At which biaxial strain in the (001) plane does VW (I4_1/amd) attain a volume per atom of 13.7 Å³ within 0.1 Å³? I address this question with PBEsol in VASP. For this question I was limited to -4.5, -3, -1.5 and 0 %.

I start at 0 % and obtain 14.4 Å³. At this point my result was too high. It is known that stretching a crystal usually gives it more volume, so the next setting I chose was −1.5 %, and it yielded 14.2 Å³. A straight line through the last two runs reaches the target at about −5.2 %. The nearest available setting is −4.5 %, which gives 13.7 Å³. This is close enough to 13.7 Å³ to meet the tolerance, and I stopped there.

For completeness, I list every run in the sequence in which it was carried out.

| strain (%) | volume per atom (Å³) |
|---|---|
| 0 | 14.4 |
| −1.5 | 14.2 |
| −4.5 | 13.7 |